This section looks for a c-axis phonon-limited resistivity at 300 K of 30.2 μΩ cm, within 1.0 μΩ cm, among 13 crystals of space group I4/mmm. We compute the c-axis phonon-limited resistivity at 300 K of each candidate separately, with PBEsol in the unnamed plane-wave code.

Earlier calculations provide the Drude plasma energy for each candidate, as listed in the table.

```
candidate  Drude plasma energy (eV)
LaNi2B2C                        4.7
Hf2Cu                           3.7
CaCo2Ge2                        3.8
Cu2Ir                           6.5
BaMg4                           5.0
SrCu2Ge2                        5.9
ZrH2                            3.7
WMo2                            8.2
CuRh2                           6.3
InNi3                           4.3
TaSi2                           5.7
CuAg3                           8.9
InCuPd2                         6.9
```

For crystals of space group I4/mmm, a higher Drude plasma energy mostly goes with a lower c-axis phonon-limited resistivity at 300 K. The search uses this trend to pick candidates. The first candidate is CaCo2Ge2. Its c-axis phonon-limited resistivity at 300 K comes out at 9.6 μΩ cm. Too low. The next candidate should have a lower Drude plasma energy. Hf2Cu, at 3.7 eV, gives 30.1 μΩ cm. This is the crystal that was sought.